To locate the biaxial strain in the (0001) plane that brings the maximum atomic spin moment of VAlHN2 (P-6m2) to 0.624 μB (tolerance 0.005 μB), we carried out a series of PBEsol calculations with VASP 6.6.1. Calculations are available only at the following settings: -1, 0, +1 and +2 %.

The first run, at +1 %, gives 0.700 μB.

The result is too high. Because one run does not reveal the trend, a further calculation at -1 % was carried out, giving 0.627 μB.

This agrees with the target of 0.624 μB within the tolerance, and the search ends after two runs.